To find the pressure at which KHf2AsO6 (Amm2) has a mean nearest-neighbour distance of 2.031 Å (within 0.001 Å), I ran a series of PBEsol calculations with VASP. Only 0, 3, 6 and 9 GPa are available as settings for the runs.

A first calculation at 0 GPa comes out at 2.047 Å.

At this point the result is too high. We know that pressure usually brings the atoms closer together, so the search moves to 6 GPa, and that run gives 2.031 Å. That meets the target within the tolerance, so we can stop here.